This record follows a search for the share of Te replaced by Se that brings the mean nearest-neighbour distance of CdCu2SiTe4 (Aem2) to 2.3620 Å, within 0.0080 Å. All runs used PBEsol in the unnamed plane-wave code. Keep in mind that runs exist for 0, 12.5, 62.5, 87.5 and 100 % only.

A first calculation at 12.5 % yields 2.5125 Å. That is too high, and one run alone does not show which way to go, so a second run is made at 0 %. It gives 2.5545 Å.

A straight line through the two latest points meets the target at roughly 57 %, so the next run is at the nearest available setting, 62.5 %. It yields 2.4315 Å. A linear estimate from the last two runs puts the target near 98 %. We use the closest available setting, 100 %, and get 2.3593 Å. The result lies within the tolerance, and no further runs are needed.

The following table gathers the runs discussed above and keeps the order in which they were made.

```json
[
  {"share replaced (%)": 12.5, "mean nearest-neighbour distance (Å)": 2.5125},
  {"share replaced (%)": 0, "mean nearest-neighbour distance (Å)": 2.5545},
  {"share replaced (%)": 62.5, "mean nearest-neighbour distance (Å)": 2.4315},
  {"share replaced (%)": 100, "mean nearest-neighbour distance (Å)": 2.3593}
]
```